# Finding the strain along [111] under uniaxial stress that gives HfFeSe (half-Heusler) the desired volume per atom

The aim here is to find the strain along [111] under uniaxial stress at which the volume per atom of HfFeSe (half-Heusler) reaches 15.730 Å³ within 0.010 Å³, using PBEsol calculations in Quantum ESPRESSO 7.5. Runs are available at -1.2, 0, +1.2 and +2.4 % and at no other settings, which means the setting in question can only be one of these.

At +2.4 %, the first value obtained is 15.876 Å³. It is known that stretching a crystal usually gives it more volume. With the current value too high, this pointed the search toward 0 %, and the run there gave 15.736 Å³. This lies within the tolerance, so the search ends here after two runs.